# A target band gap among crystals of space group Fmm2

Which of 9 crystals of space group Fmm2 has a band gap of 0.511 eV? A deviation of up to 0.020 eV is accepted. The band gap is computed with PBE in GPAW, for one crystal after another. For each candidate, the volume per atom is already known from earlier calculations. The table shows these values.

| candidate | volume per atom (Å³) |
|---|---|
| Si2Ge3Sn2C | 21.82 |
| Si9GeSn2 | 24.26 |
| Na2SnI3Br3 | 46.16 |
| K2SnI3Br3 | 40.52 |
| MnCoNi2B2 | 8.93 |
| Rb2SnI3Br3 | 42.08 |
| Fe2NiPdB2 | 9.86 |
| K2Au2I3Cl3 | 38.02 |
| Cs2SnI3Br3 | 44.43 |

Earlier results for crystals of space group Fmm2 show that those with a larger volume per atom mostly have a larger band gap. This guides the choice of candidates.

The first candidate is Cs2SnI3Br3. Its band gap comes out as 0.584 eV. The value exceeds the target. A crystal with a smaller volume per atom is chosen next: K2SnI3Br3, at 40.52 Å³. It gives 0.476 eV. A straight line through the last two results puts the target at a volume per atom of about 41.79 Å³. Among the remaining candidates, Rb2SnI3Br3 comes nearest, at 42.08 Å³. It gives 0.508 eV. The target of 0.511 eV is met by this crystal. The search stops after three runs.